I searched for the strain along [001] under uniaxial stress at which the mean nearest-neighbour distance of Si2GeSnO8 (Pm) is 1.833 Å, give or take 0.001 Å, using rigid-ion Morse in LAMMPS 22 Jul 2025. The setup allows runs at 0, +0.8, +1.6 and +2.4 %, but not at any other setting.

The first run, at +2.4 %, gave 1.840 Å. With the current value too high, and given that stretching a crystal usually moves its atoms apart, the sensible next step was +0.8 %. It produced 1.827 Å.

Drawing a straight line through the last two results puts the target near +1.54 %, so I went to the closest setting, +1.6 %, and got 1.833 Å. This lands close enough to the target of 1.833 Å, and the search ended after three runs.